**SrCu2O2 (I4_1/amd): biaxial strain in the (110) plane required for a given density**

This search determined the biaxial strain in the (110) plane at which the density of SrCu2O2 (I4_1/amd) equalled 5.52 g/cm³ within 0.01 g/cm³, using r2SCAN in VASP. The runs were restricted to the following settings: -2, -1, 0, +1 and +2 %.

A first calculation at 0 % yielded 5.59 g/cm³.
The result up to this point was too high. Because stretching a crystal usually lowers its density, the setting was changed to +2 %. This gave 5.51 g/cm³.
The result lay within the tolerance around the target of 5.52 g/cm³, so no further run was made.